Which biaxial strain in the (010) plane gives Si3Ge4Sn (Amm2) a density of 4.59 g/cm³, to within 0.01 g/cm³? Runs with PET-OMAD-S in UPET settle the question. You can run the calculation only at -3, -2, -1 and 0 %.

A first calculation at -1 % gives 4.53 g/cm³.

The current value is too low. From physics we know that stretching a crystal usually lowers its density, so -2 % is the sensible next choice. It yields 4.59 g/cm³.

The value is within the tolerance, and the search ends after two runs.